At which pressure does the mean nearest-neighbour distance of LiGa2Pd (Heusler) come to 2.603 Å, within 0.005 Å? We answer this with PBEsol calculations in SIESTA 5.4.2. Runs are available at 0, 5, 10 and 15 GPa and at no other setting.

At 0 GPa, the first calculation yields 2.647 Å. With the value too high, the study turns to the side that the physics favours, because pressure usually brings the atoms closer together. It runs 10 GPa and obtains 2.574 Å.

A straight line through the last two runs reaches the target at about 6.0 GPa. The nearest available setting, 5 GPa, gives 2.606 Å. This falls inside the tolerance, and no further run is needed.